This protocol describes a search for the pressure at which the lattice parameter a of CuPd (CsCl type) equals 2.950 Å within 0.004 Å. All runs use MS-B86bl in VASP 6.6.1. The runs can only be carried out at the following settings: 0, 4, 8, 12 and 16 GPa.

At 16 GPa, the first calculation gives 2.900 Å. Known from physics: pressure usually shortens the lattice parameters. With the current value too low, the search moves to 8 GPa and obtains 2.933 Å. A straight line through the last two runs reaches the target at about 3.9 GPa. The nearest available setting is 4 GPa, which gives 2.952 Å. Since this value is within the tolerance, we stop here, after three runs.